At which share of Ti replaced by V does the lattice parameter a of TiFe (CsCl type) reach 4.027 Å, within 0.006 Å? We answer this with PBEsol calculations in VASP 6.6.1. The calculations cover only the settings 0, 33.3, 66.7 and 100 %.

At 0 %, the starting point, the calculation yields 4.120 Å.

With the first run at the outermost setting and its value too high, all remaining settings lie on a single side. The calculation therefore continues with 66.7 %, which yields 4.046 Å.

The previous step moves toward the target but stops short of it. A run further on, at 100 %, returns 4.015 Å.

Both 66.7 % and 100 %, two adjacent settings, miss the tolerance, although their results enclose the target 4.027 Å. The best available choice is 100 %, with 4.015 Å. Linear interpolation between the two results gives about 87 % as the point where the target lies.